Searching among crystals that contain antimony for a target shear modulus

The target is a shear modulus of 34.8 GPa, within 0.6 GPa, among 8 crystals that contain antimony. Calculations with PBE in VASP were done for one candidate at a time.

Earlier calculations give the volume per atom for every candidate, as shown in the following table.

| candidate | volume per atom (Å³) |
|---|---|
| InAlSb2 (P3m1) | 33.2 |
| AlSb (wurtzite) | 30.2 |
| Al2SbAs (Pmc2_1) | 26.7 |
| AlGaIn4Sb6 (P3m1) | 34.4 |
| Na4VSbAs4 (I222) | 27.7 |
| Al3SbAs2 (I-4m2) | 25.7 |
| Ni3Sb (Cu3Au type) | 13.0 |
| Al2GaIn2Sb5 (Imm2) | 32.5 |

For crystals that contain antimony, earlier results suggest that a larger volume per atom usually goes with a lower shear modulus. This trend helped to decide which candidate to try next. The search started with Al2GaIn2Sb5, giving a shear modulus of 24.5 GPa. As this is too low, a crystal with a smaller volume per atom was needed, and Na4VSbAs4, at 27.7 Å³, gives 9.2 GPa. The rule of thumb does not work for Na4VSbAs4, whose result moved away from the target. The volume per atom is evidently not the whole story, and the search goes on. Since the result is too low, I moved to Ni3Sb, whose volume per atom is smaller at 13.0 Å³, and this gives 62.1 GPa. The value is above the target, so the next candidate has a larger volume per atom. This is Al3SbAs2 (25.7 Å³), which gives 35.2 GPa. Since this is within the tolerance, the search ended here with the crystal that was being looked for, having needed four runs.